### Finding the pressure at which Cd4SiSnO8 (P2/m) reaches a target mean nearest-neighbour distance

The goal is to find the pressure that brings the mean nearest-neighbour distance of Cd4SiSnO8 (P2/m) to 2.049 Å, with a tolerance of 0.001 Å. Each run is an optB88-vdW calculation in SIESTA 5.4.2. The settings you can choose from are 0, 1.5, 3, 4.5 and 6 GPa, and nothing in between can be run.

We start at 0 GPa and get 2.070 Å. We move to 3 GPa, since the value so far is too high and pressure usually brings the atoms closer together. This run gives 2.059 Å. A straight line through the last two runs reaches the target at about 5.7 GPa. The nearest available setting is 6 GPa, which gives 2.049 Å. This lies within the tolerance of the target, so no further runs are needed.